## Candidates from crystals that contain oxygen for a given density

Question: which of 11 crystals that contain oxygen has a density of 5.931 g/cm³, within 0.200 g/cm³? The density is calculated for one candidate at a time, with PBE+D3 in SIESTA.

Already available for all candidates is the mean atomic mass:

```
candidate	structure	mean atomic mass (u)
MgSnO3	Pnma	38
Lu2O3	P-3m1	80
CdO	zinc blende	64
Si2SnO6	C2	30
SnO2	P4_2/mnm	50
Na2ZnSiO4	C222_1	25
ZnPO3	R3	29
RbNaH2O2	Pm	24
Na4SiGeO6	Cm	24
LiAuO	I4/mmm	73
Zn3CdO4	P3m1	47
```

Among crystals that contain oxygen, a higher mean atomic mass mostly goes with a higher density, according to earlier results. The choice follows this. First candidate: ZnPO3, with a density of 3.488 g/cm³. The result lies below the target. The next candidate therefore has a higher mean atomic mass: SnO2, at 50 u, which gives 6.494 g/cm³. On a linear estimate, the required mean atomic mass is about 46 u. The nearest remaining crystal, Zn3CdO4 with 47 u, gives 5.842 g/cm³. Close enough to 5.931 g/cm³, so this crystal is the answer. Stopped after three runs.